Finding the biaxial strain in the (0001) plane that gives PtS2 (CdI2 type) the wanted density

I want to know at which biaxial strain in the (0001) plane the density of PtS2 (CdI2 type) comes to 8.319 g/cm³, within 0.004 g/cm³. To find out, I run PBE+D3(BJ) calculations in the unnamed plane-wave code. For this question, I am limited to -1.6, -0.8, 0, +0.8 and +1.6 %.

The first run, at -1.6 %, gives 8.331 g/cm³.

My result is too high at this point. Since stretching a crystal usually lowers its density, the next setting should be 0 %. It gives 8.309 g/cm³.

Fitting a straight line through the two latest runs, I estimate -0.73 %. At -0.8 %, the closest setting available, the value is 8.319 g/cm³.

That is close enough to the target of 8.319 g/cm³, and I stop after three runs.